Task: find the share of Te replaced by S at which Zn2TeSe (P2) has a volume per atom of 18.6 Å³ (tolerance 0.2 Å³). Method: PBEsol, in the unnamed plane-wave code. Restriction: the setting is limited to 0, 33.3, 66.7 and 100 %.

At 33.3 %, the first run gives 21.3 Å³.

Above the target, with no direction known from a single run. Run 2, at 66.7 %: 20.0 Å³.

Right direction, too short. Next run at 100 %: 18.7 Å³.

The result lies within the tolerance around the target 18.6 Å³. The search stops after three runs.